Target: a density of 8.187 g/cm³ for HfCd4SnO8 (P2/m), to within 0.020 g/cm³. Variable: pressure. Calculations: PBE, VASP 6.6.1. Calculations are available only at 0, 2.5, 5 and 7.5 GPa.

An initial calculation at 0 GPa gives 7.766 g/cm³.

The result is too low. The next setting, 5 GPa, was taken on the side indicated by the fact that pressure raises the density. It gave 8.053 g/cm³.

A straight line through the last two runs reaches the target at about 7.3 GPa. The nearest available setting is 7.5 GPa, which gives 8.181 g/cm³.

The deviation from the target 8.187 g/cm³ is within the tolerance, so the search stops here.